Using VASP with PBEsol, a series of runs for V (bcc) was made to locate the share of V replaced by Cr that gives a lattice parameter a of 2.92 Å to within 0.01 Å. Runs are restricted to 0, 25, 50 and 75 %.

The search begins at 75 %, where the result is 2.84 Å. At the outermost setting the value already fell short of the target, which leaves settings on one side only. Of these, 50 % is run next, with a result of 2.88 Å. From a straight line through the two most recent results, the target should be met at roughly 25 %. At 25 %, the nearest available setting, the result is 2.92 Å. That is close enough to 2.92 Å, and the search concludes after three runs.